Among 10 crystals that contain oxygen, we look for one with a band gap of 1.64 eV, within 0.10 eV. The band gap is calculated with PBE using CP2K, for one candidate after another.

The following table shows the formation energy of the candidates, as found in earlier calculations.

| candidate | formation energy (eV/atom) |
|---|---|
| Na2TaNbO6 (P4/m) | -2.601 |
| NaLaSn2O6 (Fm-3m) | -1.803 |
| In2MoO6 (P4_2/mnm) | -1.599 |
| LaCrO3 (R-3c) | -2.788 |
| Li2TaNbO6 (C2) | -2.622 |
| NaLaZrHfO6 (I-4) | -3.226 |
| LuTaO4 (Cmmm) | -3.186 |
| Li5TaO5 (C2/m) | -2.389 |
| SrCaTi2O6 (Amm2) | -3.132 |
| ZnHgO2 (Cmmm) | -0.771 |

Among crystals that contain oxygen, earlier results show a general pattern: where the formation energy is higher, the band gap is mostly smaller. This helps guide the search.

The first candidate is ZnHgO2, with a band gap of 0.00 eV.

That is too low, so the next candidate should have a lower formation energy: NaLaSn2O6, at -1.803 eV/atom. It gives 0.86 eV.

Joining the last two results with a straight line points to a formation energy near -2.739 eV/atom. The closest remaining candidate is LaCrO3, at -2.788 eV/atom, which yields 1.66 eV.

With this result the search ends: this crystal is the one that was looked for.